Target: a mean nearest-neighbour distance of 1.726 Å for Si2C3 (R3m), within 0.001 Å. Setting varied: pressure. Method: rev-vdW-DF2 in VASP 6.6.1. For this question, the choice is limited to 0, 2, 4 and 6 GPa, since those are the only settings at which runs are possible.

A first calculation at 0 GPa returns 1.736 Å. The current value is too high, and pressure usually brings the atoms closer together. This points to 4 GPa as the next setting. The run gives 1.726 Å. That result is close enough to the target, and the search ends.